## Reaching a target density in NaZr2CoF11 (C2/m) by adjusting the strain along [010] under uniaxial stress

The question is at which strain along [010] under uniaxial stress the density of NaZr2CoF11 (C2/m) reaches 3.51 g/cm³, within 0.01 g/cm³. Calculations with PET-OMat-S in UPET are used to answer it. No settings other than -2, -1, 0, +1 and +2 % can be run.

At 0 %, the first calculation gives 3.55 g/cm³.

So far the value is too high. The relevant fact is that stretching a crystal usually lowers its density. Accordingly, +1 % is tried next. Its result is 3.53 g/cm³.

A linear estimate based on the two most recent runs gives about +2.0 %. The nearest setting available is +2 %, and the result there is 3.51 g/cm³.

This result is within the tolerance. No further run is needed.